## Choosing the strain along [0001] under uniaxial stress that gives GeC (R-3m) its target band gap

We seek the strain along [0001] under uniaxial stress at which GeC (R-3m) has a band gap of 1.49 eV (tolerance 0.03 eV). The band gap is calculated with GFN1-xTB, using tblite 0.8.0. The runs are restricted to -1.2, 0, +1.2 and +2.4 %, and no other settings are available.

A first calculation at 0 % yields 1.33 eV. The value is below the target. With a single run the direction is unknown, so we try +2.4 %, which gives 0.92 eV. A straight line through the last two runs reaches the target at about -0.9 %. The nearest available setting is -1.2 %, which gives 1.50 eV. The result agrees with the target of 1.49 eV within the tolerance, so no further runs are needed.